Identifying a crystal with a chosen Debye temperature among crystals of space group Cmmm

Using PET-OMat-S in UPET 0.3.1, we calculate the Debye temperature of 13 crystals of space group Cmmm in sequence until one reaches 280.24 K within 20.00 K.

The table lists the volume per atom for every candidate, taken from previous calculations.

```
candidate    volume per atom (Å³)
HfTi2N                     14.902
Co2PdPt                    13.360
CrWSi4                     12.922
Mn3Co2RuGe6                14.992
Mn2Fe2N                    10.345
Y3HfN4                     13.753
Cd3SnS4                    21.834
MnSiO4                      8.832
FeCoPt2                    13.755
MnFe14Co                   11.386
Nb3VO8                     12.076
AlIn3Ni2                   18.927
HfTaCo4Si4                 13.056
```

Earlier results for crystals of space group Cmmm show that a larger volume per atom mostly goes with a lower Debye temperature, which guides the choice of candidates. Starting with Mn3Co2RuGe6, we obtain a Debye temperature of 450.12 K. The result exceeds the target. We turn to AlIn3Ni2, whose volume per atom is larger at 18.927 Å³, and obtain 268.23 K. With the target of 280.24 K met, this crystal is the one sought, found after two runs.